The task is to find the pressure at which InN (zinc blende) has a volume per atom of 14.85 Å³, to within 0.08 Å³. I use HSE06 in VASP for the runs. Calculations can be run at 0, 5, 10 and 15 GPa, but not at values in between or beyond these.

Starting at 0 GPa, I get 15.49 Å³. At this point the result was too high. It is known that pressure lowers the volume per atom, so the next run used 5 GPa and gave 14.99 Å³. Still short of the target, I go further in the same direction, to 15 GPa, which gives 14.23 Å³. Since the target falls between the values at 5 GPa and 15 GPa, I try 10 GPa next and get 14.59 Å³. Neither 5 GPa nor 10 GPa is close enough, although the target of 14.85 Å³ lies between their results and no setting sits between them. The better of the two is 5 GPa at 14.99 Å³. Drawing a straight line between the two results, I estimate about 6.8 GPa.